### Matching a target formation energy within crystals of space group P2_1/m

Among 10 crystals of space group P2_1/m, we look for a formation energy of -1.052 eV/atom, within 0.060 eV/atom, and run MACE-MPA-0 in MACE on one candidate at a time.

From earlier calculations, the mean nearest-neighbour distance of each candidate is known:

| candidate | mean nearest-neighbour distance (Å) |
|---|---|
| CuAg | 2.62 |
| Li4H3ClO3 | 1.47 |
| Nb2Cr2CN | 2.03 |
| TiMoS3 | 2.41 |
| Li4H3BrO3 | 1.48 |
| Li4H3IO3 | 1.50 |
| CoNiB2 | 1.95 |
| Ni3IrGe4 | 2.39 |
| PdIrSi2 | 2.43 |
| LaLuO3 | 2.25 |

Earlier results for crystals of space group P2_1/m show that those with a larger mean nearest-neighbour distance mostly have a higher formation energy. This guides the choice of candidates.

Our first calculation, on PdIrSi2, returns -0.650 eV/atom.

Too high. The next candidate, LaLuO3, has a smaller mean nearest-neighbour distance (2.25 Å) and yields -3.654 eV/atom.

A linear estimate from the last two results suggests a mean nearest-neighbour distance of about 2.41 Å. Among those left, TiMoS3 is nearest, at 2.41 Å. Its result is -1.085 eV/atom.

That matches the target of -1.052 eV/atom, and the search stops after three runs.